The band gap of 8 crystals of space group C2/c is calculated one candidate at a time, with WC in Quantum ESPRESSO, until one comes within 0.10 eV of 1.35 eV. The crystal structures were relaxed beforehand with PBE, a different method from the one used for these values. Known values of the mean atomic mass for all candidates are given in the table.

| candidate | mean atomic mass (u) |
|---|---|
| K2CO3 | 23.03 |
| CdNiSi2O6 | 32.33 |
| Cr2Cl5 | 40.18 |
| Cr2Br5 | 71.93 |
| CaNiSi2O6 | 25.09 |
| TiSi2O6 | 22.23 |
| Cr2F5 | 28.43 |
| CaGa4O7 | 35.91 |

For crystals of space group C2/c, a higher mean atomic mass has in earlier results usually been accompanied by a smaller band gap. The next candidate was selected accordingly. TiSi2O6 is calculated first and gives 3.40 eV. Since the result is too high, Cr2Cl5 is chosen next for its higher mean atomic mass of 40.18 u. Its calculated value is 0.24 eV. A linear estimate from the last two results places the target near a mean atomic mass of 33.87 u. The closest remaining candidate is CdNiSi2O6 (32.33 u), which gives 1.28 eV. Its value lies within the tolerance, and it is thus the crystal sought.